The question is at which strain along [11-20] under uniaxial stress the band gap of AlIn2As3 (P3m1) reaches 0.562 eV, within 0.009 eV. Calculations with r2SCAN+D4 in VASP 6.6.1 answer it. These calculations start from structures relaxed with PBEsol. The available runs are limited to -3.6, -2.4, -1.2 and 0 %.

The search starts at −2.4 %. This gives 0.645 eV. The value is too high. The direction is not yet known. A second run at −3.6 % gives 0.566 eV. This lies close enough to the target of 0.562 eV. The search stops after two runs.